## Which share of Si replaced by Ge brings VW2Si6 (C2/m) to the target mean nearest-neighbour distance?

We want the share of Si replaced by Ge that brings the mean nearest-neighbour distance of VW2Si6 (C2/m) to 2.56 Å, allowing 0.01 Å either way. Calculations with PBE in CP2K settle this. The workflow supports runs at 0, 33.3, 50, 83.3 and 100 % and at no other settings.

The first run, at 33.3 %, gives 2.59 Å.

We are above the target but do not yet know which way to go, so we also run at 0 %. That gives 2.56 Å.

That is inside the tolerance for a target of 2.56 Å, so we stop after two runs.